Matching a target formation energy within crystals of four elements

This search covers 14 crystals of four elements. It looks for a formation energy of -0.715 eV/atom, within 0.050 eV/atom. Each run is a PET-MAD-S 1.6+D3(BJ) calculation in UPET for a single candidate.

The mean atomic mass is available for all candidates. The table shows it.

<table>
<tr><th>candidate</th><th>mean atomic mass (u)</th></tr>
<tr><td>BiSb3Te4S2 (Cm)</td><td>114.9</td></tr>
<tr><td>Ga4Tl4Se7S (Pm)</td><td>105.1</td></tr>
<tr><td>Al2GaIn2Sb5 (Imm2)</td><td>96.2</td></tr>
<tr><td>CdCu2GeSe4 (I-42m)</td><td>78.5</td></tr>
<tr><td>Ga2In2Sb3P (C2)</td><td>95.7</td></tr>
<tr><td>YScInN3 (Imm2)</td><td>48.5</td></tr>
<tr><td>Zn3TeSeS (Cm)</td><td>72.5</td></tr>
<tr><td>Al3InB2N6 (P1)</td><td>25.1</td></tr>
<tr><td>Be2HgTe2Se (Imm2)</td><td>92.1</td></tr>
<tr><td>Cs2Sn2Br3Cl3 (Pmm2)</td><td>84.9</td></tr>
<tr><td>Al2GaP2N (P3m1)</td><td>33.3</td></tr>
<tr><td>TiSn4Se2S8 (P3m1)</td><td>62.5</td></tr>
<tr><td>Sb2TeSI2 (Pmn2_1)</td><td>109.5</td></tr>
<tr><td>Al4GaInN6 (P1)</td><td>31.4</td></tr>
</table>

For crystals of four elements, earlier results link the mean atomic mass to the formation energy. A higher mean atomic mass mostly means a higher formation energy. Candidates are chosen accordingly.

The first candidate is Al2GaIn2Sb5. Its formation energy comes out as -0.204 eV/atom. The last result is too high. A crystal with a lower mean atomic mass is next. This is TiSn4Se2S8, with a mean atomic mass of 62.5 u. It gives -0.739 eV/atom. This crystal is the one sought. The search ends after two runs.